For HgCdTe2 (P3m1), the pressure is sought at which the density equals 7.58 g/cm³ to within 0.03 g/cm³. Each run uses Stillinger-Weber in LAMMPS. Calculations are available only at 0, 1, 2 and 4 GPa.

The first run, at 0 GPa, gives 6.97 g/cm³. So far the value is too low. The next setting, 1 GPa, is chosen on the side indicated by the fact that pressure raises the density, and it gives 7.13 g/cm³. A straight line through the last two runs reaches the target at about 3.8 GPa. The nearest available setting is 4 GPa, which gives 7.57 g/cm³. This run is within the tolerance, and the search concludes after three runs.